### Strain along [111] under uniaxial stress required for a target transverse strain of ZnS (zinc blende)

The strain along [111] under uniaxial stress is sought at which ZnS (zinc blende) has a transverse strain of 0.243 % within 0.020 %. Each run is a PBE+D3(BJ) calculation in GPAW 26.7.0. Calculations are available only at -1, -0.5, +0.5 and +1 %.

At +1 %, the first result is −0.243 %. The current value is too low. It is known that a crystal that is stretched in one direction usually shrinks across it, so the search moves to +0.5 % and obtains −0.123 %. A straight line through the last two runs reaches the target at about −1.03 %. The nearest available setting, −1 %, gives 0.250 %. The result is within the tolerance, so the search stops here, after three runs.